# Setting the volume per atom of Cd2TeSe (R3m) by biaxial strain in the (0001) plane

Target: a volume per atom of 30.52 Å³, within 0.10 Å³, for Cd2TeSe (R3m). Setting varied: biaxial strain in the (0001) plane. Method: r2SCAN+D4 in VASP. Calculations are available only at -3, -1.5, 0, +1.5 and +3 %.

The first run, at 0 %, gives 31.67 Å³. The current value is too high, and stretching a crystal usually gives it more volume. This points to -3 % as the next setting. It gives 30.59 Å³. This is within the tolerance, so the search ends.